### Which of the crystals of space group R3m has the wanted effective hole mass

Which of 13 crystals of space group R3m has an effective hole mass of 1.563 mₑ, within 0.060 mₑ? To find out, we calculate the effective hole mass with PBE in VASP for one candidate after another.

Earlier calculations give the band gap for every candidate, as shown in the following table.

<table>
<tr><th>candidate</th><th>band gap (eV)</th></tr>
<tr><td>TaAu3Se3S</td><td>0.4</td></tr>
<tr><td>Al3InAs4</td><td>0.8</td></tr>
<tr><td>Al4InP5</td><td>1.2</td></tr>
<tr><td>Al4In4SbAs3P4</td><td>0.7</td></tr>
<tr><td>Al4Ga3As3P4</td><td>1.2</td></tr>
<tr><td>Mg7Te5Se2</td><td>1.8</td></tr>
<tr><td>MgHfZn3O6</td><td>1.7</td></tr>
<tr><td>LiYTe2</td><td>1.5</td></tr>
<tr><td>ZrSi4GeN8</td><td>1.4</td></tr>
<tr><td>Al3Ga4As4P3</td><td>1.0</td></tr>
<tr><td>TiZnSeC</td><td>0.4</td></tr>
<tr><td>MgZn4Se5</td><td>1.3</td></tr>
<tr><td>Sr2IBrCl2</td><td>4.2</td></tr>
</table>

Among crystals of space group R3m, a larger band gap has mostly gone with a larger effective hole mass in earlier results. We use this to pick the next candidate. For the first candidate, TiZnSeC, the effective hole mass comes out as 0.893 mₑ. Too low. Moving to a larger band gap, the search takes ZrSi4GeN8, at 1.4 eV, which returns 0.710 mₑ. The rule of thumb fails for ZrSi4GeN8, whose result lies further from the target. So the band gap is not the only thing that counts. We continue the search. Since the value falls short of the target, Mg7Te5Se2 was taken next because of its larger band gap of 1.8 eV. The result is 0.547 mₑ. This did not go as the rule of thumb suggested: Mg7Te5Se2 is further from the target. The band gap is only part of the picture, so we continue. Since the value falls short of the target, Sr2IBrCl2 was taken next because of its larger band gap of 4.2 eV. The result is 1.562 mₑ. This crystal is the one the search was for. It took four runs to find it.